We sought the crystal among 13 crystals of space group P-4m2 that contain phosphorus whose longitudinal speed of sound is 4.007 km/s, within 0.100 km/s. The longitudinal speed of sound was calculated for one candidate at a time with PET-MAD-S 1.6 in UPET.

The table below lists the mean nearest-neighbour distance of each candidate, taken from earlier calculations.

```
candidate  mean nearest-neighbour distance (Å)
InBAsP                                   2.257
AlIn5P6                                  2.513
ScAlP2                                   2.438
Al2AsP                                   2.404
Al4AsP3                                  2.387
ZnPbP2                                   2.445
GaAlP2                                   2.365
In2SbP                                   2.650
InBP2                                    2.178
AlGa3P4                                  2.362
Li2Zn2SbP                                2.551
GaInP2                                   2.425
B2PN                                     1.745
```

Among crystals of space group P-4m2 that contain phosphorus, a larger mean nearest-neighbour distance mostly goes with a lower longitudinal speed of sound, according to earlier results. We use this to guide the search.

1. The first candidate was InBAsP, with a longitudinal speed of sound of 5.547 km/s.
2. Since the value was above the target, we chose a crystal with a larger mean nearest-neighbour distance. The choice was GaInP2, at 2.425 Å, which gave 5.265 km/s.
3. With the result above the target, we turned to Li2Zn2SbP, whose mean nearest-neighbour distance of 2.551 Å is larger. It yielded 4.844 km/s.
4. The value was too high. The next candidate, In2SbP, has a larger mean nearest-neighbour distance of 2.650 Å, and it gave 4.005 km/s.

It is therefore the crystal that was looked for. The search required four runs.